# Matching a target electron affinity within sheets that contain selenium

Looking among 9 sheets that contain selenium for an electron affinity of 4.232 eV within 0.050 eV. Electron affinity is calculated for one candidate at a time, with rev-vdW-DF2 in VASP 6.6.1. Structures were relaxed beforehand with PBE+D3(BJ). The table gives the band gap of each candidate, taken from earlier calculations.

| candidate | form | band gap (eV) |
|---|---|---|
| ZrHf3Se7S | 2 layers | 0.38 |
| MoSe2 | 2 layers | 1.07 |
| W2SeS3 | single layer | 1.82 |
| MoSeS | single layer | 1.68 |
| Bi2Te2Se | single layer | 0.87 |
| Zr2HfSe6 | 2 layers | 0.28 |
| HfSe2 | 4 layers | 0.32 |
| InSe | 2 layers | 0.95 |
| GeAsSe | 2 layers | 1.60 |

In earlier results for sheets that contain selenium, the electron affinity is mostly smaller when the band gap is larger. This is used to pick candidates. First candidate: HfSe2, electron affinity 5.297 eV. The result is too high, so GeAsSe follows, its band gap larger at 1.60 eV. Result 4.151 eV. The value lies below the target, and a candidate with a smaller band gap is taken: MoSe2 (1.07 eV), which gives 4.201 eV. This is the crystal sought, found after three runs.